Finding the right surface energy among films with (110) faces

The goal was to find, among 9 films with (110) faces, a crystal with a surface energy of 1.47 J/m², give or take 0.07 J/m². Candidates were calculated one by one with PET-MAD-S 1.6+D3(BJ) in UPET.

Below are the candidates together with their mean nearest-neighbour distance, as found in earlier calculations.

| candidate | crystal structure | film | mean nearest-neighbour distance (Å) |
|---|---|---|---|
| SrCaSbI(110) | P4/mmm | 16.5 Å | 3.165 |
| HgSe(110) | zinc blende | 6.5 Å | 2.622 |
| MgTa2O6(110) | Pmn2_1 | 8.9 Å | 1.866 |
| ZnTe(110) | zinc blende | 6.6 Å | 2.590 |
| NbNO(110) | I4_1md | 5.6 Å | 1.880 |
| TiPtGe(110) | half-Heusler | 6.3 Å | 2.509 |
| InAlN2(110) | I-42d | 5.0 Å | 1.879 |
| KCl(110) | rock salt | 11.3 Å | 3.067 |
| ZrGeTe4(110) | Cmc2_1 | 3.9 Å | 2.694 |

The choice of candidates drew on a pattern seen earlier in films with (110) faces: where the mean nearest-neighbour distance was larger, the surface energy was mostly lower.

First came SrCaSbI(110), and its surface energy turned out to be 0.38 J/m².

That was too low, so the next candidate had a smaller mean nearest-neighbour distance: TiPtGe(110), with 2.509 Å. It gave 2.34 J/m².

According to a linear estimate, the target corresponded to a mean nearest-neighbour distance of about 2.800 Å. The best match left was ZrGeTe4(110), at 2.694 Å, giving 0.51 J/m².

The last two points, on a straight line, placed the target at a mean nearest-neighbour distance of about 2.597 Å. Among those left, ZnTe(110) with 2.590 Å came closest. Its result was 0.51 J/m².

Here the trail went cold. The wanted crystal, going by the results and the rule that had shaped the search, needed a mean nearest-neighbour distance between 2.509 Å and 2.590 Å. Every candidate still waiting to be tried fell outside those bounds. Of all the crystals computed, TiPtGe(110)'s value of 2.34 J/m² had been the closest.